# Finding the biaxial strain in the (001) plane that gives Ir (fcc) a wanted volume per atom

Question: what biaxial strain in the (001) plane gives Ir (fcc) a volume per atom of 14.5 Å³, within 0.1 Å³? Runs at several settings with LDA in VASP answer it. The available settings are -1.5, 0, +1.5 and +3 %. Runs at other values are not possible.

We start at 0 % and obtain 14.0 Å³. The value so far is too low. Since stretching a crystal usually gives it more volume, the next setting should lie on the side that corrects this, so the next run uses +1.5 %. It gives 14.2 Å³. A linear estimate through the two latest runs points to about +3.8 %. Taking the nearest setting, +3 %, we obtain 14.5 Å³. This meets the target: at +3 % the value is 14.5 Å³. The search took three runs.